A formation energy of -2.12 eV/atom, within 0.08 eV/atom, is sought among 13 crystals that contain zinc, calculating the candidates one by one with PBE in VASP 6.6.1. The table below lists the mean nearest-neighbour distance of every candidate, taken from earlier calculations.

```
candidate   structure  mean nearest-neighbour distance (Å)
HfZnCdGeO6         R3                                1.985
MgHfZn3O6         R3m                                2.023
Zn2CdHgO4        P3m1                                2.053
Mg3Zn4O7          R3m                                1.995
Cs2ZnPbBr6       I4/m                                2.930
Zn3WS6          Fm-3m                                2.551
Li2TiZnO4       P-6m2                                1.933
Zn5GeO6          P3m1                                2.014
Mg2ZnCdO4      I4/mmm                                2.168
LiZnSn2         P-3m1                                2.784
MgZn2S3          P3m1                                2.375
MgZr4ZnO10       Amm2                                2.037
Y2Zn8InAg        Pmmm                                2.689
```

Among crystals that contain zinc, a larger mean nearest-neighbour distance has mostly come with a higher formation energy in earlier results, which guides the selection.

1. The first candidate is Cs2ZnPbBr6, with a formation energy of -1.34 eV/atom.
2. Since the result lies above the target, the next candidate should have a smaller mean nearest-neighbour distance. The choice is Zn3WS6 (2.551 Å), giving 0.27 eV/atom.
3. The rule of thumb fails for Zn3WS6, whose result moved away from the target, so more than the mean nearest-neighbour distance is at work. The search goes on. Since the result is too high, HfZnCdGeO6 is taken next, with its smaller mean nearest-neighbour distance of 1.985 Å. It gives -1.99 eV/atom.
4. Drawn through the last two results, a straight line meets the target at a mean nearest-neighbour distance of about 1.952 Å. Nearest among those left is Li2TiZnO4, at 1.933 Å. It yields -2.20 eV/atom.

This crystal is therefore the one sought, found after four runs.